## Matching a target band gap within a set of crystals that contain phosphorus

Among 13 crystals that contain phosphorus, we look for one with a band gap of 0.52 eV, within 0.06 eV, calculating the band gap with PBE in GPAW 26.7.0 for one candidate at a time. Structural relaxation was carried out separately, with PBEsol, ahead of these calculations. The mean atomic mass of each candidate is already available, as the following table shows.

\begin{tabular}{lrr}
\hline
candidate & structure & mean atomic mass (u) \\
\hline
Al2Ga2Sb3P & P-4m2 & 73.7 \\
Al5InAs4P2 & Pmm2 & 50.9 \\
In12BiSb2As3P6 & P1 & 93.4 \\
InTlP2 & P4/mmm & 95.3 \\
AlGa5P6 & Cm & 46.8 \\
BaSnP2O8 & C2/m & 37.2 \\
AlGaPN & Pmm2 & 35.4 \\
MoP & WC type & 63.5 \\
InAsP2 & Cm & 62.9 \\
Ag3PS4 & Pmn2\_1 & 60.4 \\
Ga2InP3 & Cm & 57.9 \\
Hg2PI & R3m & 139.8 \\
TaPb2PO6 & Amm2 & 72.2 \\
\hline
\end{tabular}

We are guided by earlier results for crystals that contain phosphorus, in which a higher mean atomic mass mostly came with a smaller band gap.

For Hg2PI, the first candidate, we obtain 0.00 eV. The result falls short of the target, which points to a lower mean atomic mass. We therefore take InTlP2 (95.3 u) and obtain 0.00 eV. This is too low, so we turn to a crystal with a lower mean atomic mass: Al2Ga2Sb3P, whose mean atomic mass is 73.7 u. It gives 0.52 eV. The result falls within the tolerance, so this is the crystal the search was after.